### Target mean nearest-neighbour distance of Cd6TeSe5 (Cm): scan over biaxial strain in the (100) plane

The mean nearest-neighbour distance of Cd6TeSe5 (Cm) was to be brought to 2.6250 Å, within 0.0010 Å, by choice of the biaxial strain in the (100) plane. The runs used LDA in VASP. No runs were possible between or beyond the listed settings, which were -1.6, -0.8, 0, +0.8 and +1.6 %.

The first run, at +1.6 %, gave 2.6298 Å. The next setting, +0.8 %, was chosen on the side indicated by the fact that stretching a crystal usually moves its atoms apart, as the value so far was too high. It gave 2.6257 Å. The result fell within the tolerance, and no further runs were needed.